Pressure as a control of the width of the top valence band in BP (zinc blende)

We determine the pressure at which the width of the top valence band of BP (zinc blende) reaches 5.46 eV, within 0.01 eV, using PBE calculations in the unnamed plane-wave code. Calculations are available only at -2, -1, 0, 0.9, 2.1, 4.5, 9, 15 and 22.5 GPa.

At 0 GPa, the first calculation yields 5.43 eV. The value is too low. One run cannot indicate the direction, so we add a second run at -2 GPa, which gives 5.36 eV. The linear estimate from the last two runs places the target near 0.86 GPa. We run at 0.9 GPa, the closest available setting, and obtain 5.46 eV. This value falls within the tolerance, and no further runs are needed.